Screening crystals that contain oxygen by mean nearest-neighbour distance

Which of 12 crystals that contain oxygen has a mean nearest-neighbour distance of 2.1968 Å, within 0.0200 Å? We calculate the mean nearest-neighbour distance candidate by candidate with PBEsol in VASP. The following table gives the known mean atomic mass of each candidate:

| candidate | mean atomic mass (u) |
|---|---|
| LiNbFeBiO6 (Pm) | 46 |
| MgGa4CdO8 (R3m) | 39 |
| CrSbO3 (R3c) | 44 |
| CsSbP2O8 (P-3) | 37 |
| Lu3YS3O3 (Pm) | 76 |
| LuYP2O8 (I-4m2) | 38 |
| Cd4SiSnO8 (P2/m) | 52 |
| Mg3Hg2O5 (R-3m) | 55 |
| LaNbO4 (C2/c) | 49 |
| TiNbRu2O8 (P2/m) | 39 |
| ZrGeO4 (P4/nbm) | 38 |
| MgPb3O4 (P4/mmm) | 89 |

Among crystals that contain oxygen, a higher mean atomic mass mostly goes with a larger mean nearest-neighbour distance, according to earlier results. We use this to pick the next candidate.

The first candidate is LuYP2O8, and its mean nearest-neighbour distance comes out as 1.6693 Å. Too low. Next comes Lu3YS3O3, with a higher mean atomic mass of 76 u. We obtain 2.3258 Å. Since the result is too high, we go to a lower mean atomic mass: Mg3Hg2O5, at 55 u, gives 2.1833 Å. This crystal is the one the search looks for, and the search ends after three runs.